For TiW2MoSe8 (Pmm2), the pressure is varied until the calculated lattice parameter a equals 3.3121 Å within 0.0008 Å. All runs use r2SCAN+D3(BJ) in VASP 6.6.1. Only the following settings can be evaluated: 0, 0.5, 1 and 1.5 GPa.

The starting point is 0 GPa. The result there is 3.3292 Å. The value so far is too high. Since pressure usually shortens the lattice parameters, the next run uses 1 GPa, which gives 3.3178 Å. Drawing a straight line through the two most recent results gives an estimate of about 1.50 GPa. At 1.5 GPa, the nearest setting available, the value is 3.3124 Å. This meets the tolerance, and the search is complete after three runs.

The runs described above are listed below in the order in which they were made.

```
pressure (GPa)	a (Å)
0	3.3292
1	3.3178
1.5	3.3124
```